## Matching a required c-axis lattice thermal conductivity at 300 K within a set of crystals of four elements

A c-axis lattice thermal conductivity at 300 K of 23.2 W/(m K), with a tolerance of 0.8 W/(m K), is to be found among 12 crystals of four elements. Each candidate is calculated separately with r2SCAN in the unnamed code. Values of mean atomic mass are known in advance for all candidates and are shown below.

| candidate | structure | mean atomic mass (u) |
|---|---|---|
| AlGaIn2As4 | R3m | 78.25 |
| AlGa3InP5 | R3m | 50.58 |
| Mg3ZnGe2O8 | R-3m | 29.40 |
| Ga2InSbAs2 | P3m1 | 87.64 |
| MgCd3Te2Se2 | P3m1 | 96.83 |
| Cd4HgTe3Se2 | R3m | 119.10 |
| AlIn5As2P4 | P3m1 | 72.90 |
| Al2GaInP4 | P-4m2 | 45.30 |
| Zn2GeSnAs4 | I-4 | 77.72 |
| ZnCu2PbS4 | I-4 | 65.99 |
| Ba2ScTaO6 | Fm-3m | 59.66 |
| InAgHg2Te4 | I-42m | 141.78 |

Previous results on crystals of four elements were used as a guide. For these, a higher mean atomic mass has mostly been accompanied by a lower c-axis lattice thermal conductivity at 300 K. Starting with AlGa3InP5, a value of 21.4 W/(m K) is found. To bring the result up, Al2GaInP4 was tried, having a lower mean atomic mass of 45.30 u. It gives 22.9 W/(m K). This is therefore the crystal that was being looked for, with the target of 23.2 W/(m K) met within tolerance.